Screening crystals that contain aluminium for a given mean nearest-neighbour distance

This brief looks among 12 crystals that contain aluminium for one with a mean nearest-neighbour distance of 1.92 Å, with a tolerance of 0.03 Å. Runs use PW91 in VASP, one candidate at a time. Each candidate's mean atomic mass is known in advance. The table gives it.

```
candidate   structure  mean atomic mass (u)
GaAlN2          P-4m2                    31
AlCu3           Fm-3m                    54
NaAlPt3        P6/mmm                   127
YScAl2N4         Pmm2                    30
Ti3Al2W3C4      P-3m1                    66
AlGa2As2N        Imm2                    55
AlIn2N3        Cmc2_1                    50
NbAl2Ru3        P-3m1                    75
Al2AsP          P-4m2                    40
TaAl2Rh        P4/mmm                    84
Al2CuRu3        P-3m1                    70
ScAlO3         P4/mbm                    24
```

For crystals that contain aluminium, earlier results show mean atomic mass and mean nearest-neighbour distance mostly rising together: a higher mean atomic mass usually means a larger mean nearest-neighbour distance. I pick candidates accordingly.

First, YScAl2N4: 2.11 Å. The result is above the target. Next is ScAlO3, whose mean atomic mass is lower at 24 u. It gives 1.93 Å. This crystal meets the target, which ends the search after two runs.